The volume per atom of AlRu (CsCl type) should reach 12.707 Å³, within 0.060 Å³. The pressure needed for this is found from MS2 calculations in VASP. Calculations are available only at the following settings: 0, 3, 6 and 12 GPa.

A first run is made at 0 GPa. It gives 13.208 Å³. It is known that pressure lowers the volume per atom. As the value is too high, the search moves to 6 GPa and obtains 12.877 Å³. The direction was right and the distance too short. At 12 GPa, the value is 12.585 Å³. The target of 12.707 Å³ falls between the results for 6 GPa and 12 GPa, which are neighbours among the available settings. Neither result is within the tolerance, so the search ends without a match. The nearest value, 12.585 Å³, comes from 12 GPa, and linear interpolation places the target at about 9.5 GPa.

The runs appear in the table below in the order in which they were carried out.

```
pressure (GPa)  volume per atom (Å³)
0                             13.208
6                             12.877
12                            12.585
```